The question is which pressure brings the lattice parameter c of Y3Si6N11 (P4bm) to 4.709 Å, within 0.007 Å. Calculations with PBEsol in Quantum ESPRESSO answer it. The available settings are limited to 0, 3, 6, 9 and 12 GPa.

The first run, at 3 GPa, gives 4.812 Å. Current result: too high. Because pressure usually shortens the lattice parameters, the search moves to 6 GPa. Result: 4.777 Å. By a linear estimate the target lies at about 11.8 GPa. The next run is at the nearest available setting, 12 GPa: 4.709 Å. This meets the target. Result: 12 GPa, 4.709 Å, after three runs.